# Screening crystals of two elements for a target band gap

Target: a band gap of 4.9 eV, within 0.2 eV. Candidates: 8 crystals of two elements. Method: DD-r2SCANH in VASP, one candidate at a time. Structure relaxation was done with r2SCAN prior to the calculations listed here. For all candidates, the mean atomic mass is known in advance:

```
candidate             mean atomic mass (u)
CdO2 (Pa-3)                          48.14
Ga2O3 (C2/m)                         37.49
Si3N4 (P6_3/m)                       20.04
Rb2Te (antifluorite)                 99.51
BaO2 (Pa-3)                          56.44
MgO2 (Pa-3)                          18.77
CaF2 (fluorite)                      26.02
Ga2O3 (R-3c)                         37.49
```

The search relies on a rule for crystals of two elements. From earlier results, those with a higher mean atomic mass mostly show a smaller band gap. First candidate: CaF2. Result: 12.8 eV. This is too high. So a crystal with a higher mean atomic mass is next: BaO2, with 56.44 u. It gives 5.7 eV. Too high. We pick a candidate with a higher mean atomic mass, Rb2Te (99.51 u). The result is 3.6 eV. After three runs, the search stopped without a hit. The expected range for the mean atomic mass is 56.44 u to 99.51 u. This follows from the results and the rule used to pick candidates. No untried candidate is inside this range. The best result was 5.7 eV, for BaO2.